**A target formation energy among crystals that contain aluminium**

The aim is to find, among 14 crystals that contain aluminium, one with a formation energy of -0.5618 eV/atom to within 0.1000 eV/atom. Each candidate was calculated in turn with PBE+D3 in SIESTA 5.4.2.

For each candidate, the volume per atom from earlier calculations is as follows:

| candidate | volume per atom (Å³) |
|---|---|
| AlGa5N6 (Cm) | 11.5 |
| AlGaSbP (P3m1) | 25.0 |
| Al2GaIn2Sb5 (R3m) | 32.3 |
| Mg3Al2O6 (R3m) | 10.7 |
| Lu2AlGaO6 (R3) | 10.9 |
| Al2AsP (R3m) | 22.1 |
| AlGaO3 (R-3) | 9.4 |
| Al2Ga2SiO8 (C2/m) | 10.1 |
| AlGaInSb3 (Cm) | 31.8 |
| Al3SbAsP (Imm2) | 24.5 |
| Al4SbAs2P (Pm) | 24.3 |
| AlBPN (P-6m2) | 15.4 |
| La2AlGaO6 (C2/m) | 11.5 |
| AlGaAg2Te4 (I-4) | 30.9 |

For crystals that contain aluminium, earlier results show that a larger volume per atom mostly goes with a higher formation energy. The choice of candidate follows this. Starting with Al2GaIn2Sb5, we obtain -0.1368 eV/atom. Too high. A smaller volume per atom should help, so AlGaInSb3 (31.8 Å³) comes next, giving -0.1354 eV/atom. The rule of thumb fails for AlGaInSb3, whose result moved away from the target. Clearly the volume per atom is not the whole story, and the search continues. With the result too high, AlGaSbP came next because of its smaller volume per atom (25.0 Å³). It gave -0.2845 eV/atom. The result is above the target, so we moved to Al2AsP, whose volume per atom is smaller at 22.1 Å³. It gives -0.5650 eV/atom. This is the crystal sought, so the search ends here.